For BP (zinc blende), we look for the share of P replaced by Sb at which the lattice parameter a equals 5.017 Å within 0.040 Å. Each run uses PET-OMat-S+D3(BJ) in UPET 0.3.1. The calculations cover only the settings 0, 25, 50, 75 and 100 %.

The search opens with a run at 25 %. It yields 4.684 Å.

Too low a value and only one run leave the direction open. A second calculation at 75 % returns 5.041 Å.

Here the result reaches the target of 5.017 Å within the tolerance, and the search ends.

The runs, interpolated, give 5.017 Å exactly at about 71.6 %.